The aim is to find, among 9 crystals of the Cu3Au type, one with a transverse speed of sound of 2.57 km/s within 0.07 km/s. Candidates are calculated one at a time with r2SCAN in the unnamed code.

Each candidate's mean atomic mass is known beforehand and given in the table.

| candidate | mean atomic mass (u) |
|---|---|
| GaPt3 | 163.74 |
| Cd3Cu | 100.19 |
| Rh3Mo | 101.17 |
| ScAl3 | 31.48 |
| TaPt3 | 191.55 |
| VPt3 | 159.05 |
| YGa3 | 74.52 |
| LuAl3 | 63.98 |
| NbPt3 | 169.54 |

Within crystals of the Cu3Au type, earlier data show that crystals with a higher mean atomic mass mostly have a lower transverse speed of sound. This is used to direct the search.

For the first candidate, Cd3Cu, the transverse speed of sound is found to be 1.32 km/s. Since the result is too low, ScAl3 is chosen next for its lower mean atomic mass of 31.48 u. The result is 5.05 km/s. The last two results, joined by a straight line, point to a mean atomic mass near 77.16 u. The closest remaining candidate, YGa3 (74.52 u), gives 2.57 km/s. This lies within the tolerance of the target, and the crystal is the one looked for. The search ends after three runs.